### Screening crystals of space group R3 for a given longitudinal speed of sound

The aim is to find, among 11 crystals of space group R3, a crystal whose longitudinal speed of sound is 6.743 km/s to within 0.060 km/s. The longitudinal speed of sound was computed with rigid-ion Morse in LAMMPS, one candidate at a time. From earlier calculations, the mean nearest-neighbour distance of each candidate is known. We list these values here.

```
candidate       mean nearest-neighbour distance (Å)
ZrMn2GeO6                                      1.97
ZrTiCo2O6                                      1.99
MgZnGe2O6                                      1.88
TiCo2SnO6                                      1.98
Zr2CoNiO6                                      2.07
ScAl3O6                                        1.85
MnCoSn2O6                                      2.03
Mg2ZrTiO6                                      1.99
Mg2ZrSiO6                                      1.91
Mg3ZnSi2Sn2O12                                 1.90
CaZn5O6                                        1.98
```

In earlier results for crystals of space group R3, the mean nearest-neighbour distance and the longitudinal speed of sound mostly move in opposite directions, so that a larger mean nearest-neighbour distance goes with a lower longitudinal speed of sound. We use this to pick candidates.

The search begins with ScAl3O6. Its longitudinal speed of sound is 9.976 km/s. This is too high, so the next candidate should have a larger mean nearest-neighbour distance. We chose Zr2CoNiO6, with a mean nearest-neighbour distance of 2.07 Å, which gives 6.468 km/s. A linear estimate from the last two results places the target near a mean nearest-neighbour distance of 2.05 Å. The closest remaining candidate is MnCoSn2O6, at 2.03 Å, which gives 6.756 km/s. That matches the target of 6.743 km/s, so this is the crystal sought, found after three runs.